Which of 16 films with (10-10) faces has an ionisation energy of 7.23 eV, within 0.10 eV? We calculate the ionisation energy with HSE06@PBE in GPAW, one candidate at a time. The crystal structures come from an earlier relaxation with PBEsol.

From earlier calculations, the candidates have the following band gaps:

| candidate | crystal structure | film | band gap (eV) |
|---|---|---|---|
| Ga5InAs6(10-10) | P31m | 12.1 Å | 1.78 |
| ZnSe(10-10) | wurtzite | 3.4 Å | 3.30 |
| AlP(10-10) | wurtzite | 6.7 Å | 2.59 |
| Al5GaN6(10-10) | – | 9 Å, Al at the surface | 4.11 |
| BaP2C(10-10) | R-3m | 9.0 Å | 1.41 |
| BN(10-10) | wurtzite | 8.8 Å | 5.22 |
| Ba3Cl5F(10-10) | – | 14 Å, F at the surface | 6.23 |
| ZnO(10-10) | wurtzite | 8.4 Å | 2.68 |
| BaSr2O3(10-10) | P-3m1 | 9.6 Å | 1.81 |
| BP(10-10) | wurtzite | 5.5 Å | 1.71 |
| GeC(10-10) | wurtzite | 8.4 Å, H-capped | 3.64 |
| ZnTe(10-10) | P6_3mc | 3.7 Å | 2.87 |
| SiC(10-10) | wurtzite | 13.3 Å, H-capped | 3.58 |
| Sr2MgH6(10-10) | – | 9 Å, H at the surface | 2.42 |
| CsRbCl2(10-10) | P-3m1 | 16.0 Å | 5.82 |
| ZnS(10-10) | wurtzite | 6.6 Å | 3.59 |

Earlier results on films with (10-10) faces guide the selection. Where the band gap is larger, the ionisation energy is mostly higher as well.

The candidate AlP(10-10) goes first and gives 6.24 eV. Since the value is too low, we choose GeC(10-10), whose band gap is larger at 3.64 eV. Its result is 4.97 eV. The result for GeC(10-10) moves away from the target, against the rule of thumb, so the band gap does not decide everything. Since the value is too low, we choose CsRbCl2(10-10), whose band gap is larger at 5.82 eV. Its result is 7.29 eV. This crystal is the one the search looks for, and the search ends after three runs.